So for AlSb (zinc blende), we're looking for the strain along [110] under uniaxial stress where the transverse strain comes out at 0.326 %, within 0.040 %. The runs are r2SCAN+rVV10, done in VASP. Runs are possible at -1.6, -0.8, +0.8 and +1.6 %. That's the full list.

Start with -1.6 %. It comes out at 0.406 %. Right now we are too high. Here is the physics: a crystal that is stretched in one direction usually shrinks across it. That points to -0.8 %. The result is 0.202 %. No setting hits the target. 0.326 % falls between the results of -1.6 % and -0.8 %, which are neighbours. Both miss the tolerance. -1.6 % comes closest, at 0.406 %. Drawing a line between them, we would hit the target near -1.29 %.